The aim was to identify, among 9 sulfur-doped crystals, a crystal whose substitution energy is 4.1 eV to within 0.2 eV, with each candidate calculated in turn by r2SCAN+D4 in the unnamed plane-wave code. The distance to the site's neighbours of each candidate is known from earlier calculations and is listed in the following table.

```json
[
  {"candidate": "Sb2TeSe", "crystal structure": "P3m1", "defect": "S-doped, cell of 48 atoms", "mean distance to neighbours (Å)": 2.7071},
  {"candidate": "Cu3PSe4", "crystal structure": "Pmn2_1", "defect": "S-doped, cell of 32 atoms", "mean distance to neighbours (Å)": 2.2348},
  {"candidate": "B3PC6N2", "crystal structure": "P1", "defect": "S-doped, cell of 48 atoms", "mean distance to neighbours (Å)": 1.8257},
  {"candidate": "Al2CuAgTe4", "crystal structure": "I-4", "defect": "S-doped, cell of 32 atoms", "mean distance to neighbours (Å)": 2.3836},
  {"candidate": "Sr5TeSe4", "crystal structure": "I4/m", "defect": "S-doped, cell of 40 atoms", "mean distance to neighbours (Å)": 3.0997},
  {"candidate": "ZnAl2O4", "crystal structure": "spinel", "defect": "S-doped, cell of 28 atoms", "mean distance to neighbours (Å)": 2.2179},
  {"candidate": "Ca3SiO", "crystal structure": "Imma", "defect": "S-doped, cell of 30 atoms", "mean distance to neighbours (Å)": 2.5889},
  {"candidate": "Ca2Ga2O5", "crystal structure": "Ima2", "defect": "S-doped, cell of 36 atoms", "mean distance to neighbours (Å)": 2.2435},
  {"candidate": "SiC", "crystal structure": "R3m", "defect": "S-doped, cell of 70 atoms", "mean distance to neighbours (Å)": 2.2021}
]
```

The choice among the candidates is guided by earlier results for sulfur-doped crystals, in which a larger distance to the site's neighbours mostly came with a lower substitution energy.

We began with S-doped Ca3SiO, whose substitution energy comes out as 3.4 eV. With the result below the target, we turned to S-doped Al2CuAgTe4, whose distance to the site's neighbours of 2.3836 Å is smaller, and found -0.8 eV. The result for S-doped Al2CuAgTe4 runs counter to the rule of thumb and lies further from the target, so the distance to the site's neighbours does not settle the matter by itself. As the result is too low, S-doped B3PC6N2 was taken next because of its smaller distance to the site's neighbours, 1.8257 Å, and it gives 4.5 eV. Being too high, this led us to a candidate with a larger distance to the site's neighbours, namely S-doped SiC (2.2021 Å), for which the calculation gives 4.1 eV. Since this lies within the tolerance, this crystal is the one that was looked for, and four runs were needed in all.